The aim is to find the biaxial strain in the (0001) plane that gives In2CS (P3m1) a mean nearest-neighbour distance of 2.2924 Å, to within 0.0010 Å. Runs with MACE-MPA-0 in MACE 0.3.16 settle the question. Runs are available only at the following settings: -1, 0, +1 and +2 %.

A first run at 0 % yields 2.2792 Å. So far the result is too low. It is known that stretching a crystal usually moves its atoms apart, which points the search toward +2 %. That run gives 2.2924 Å. That is within the tolerance, so the search ends here.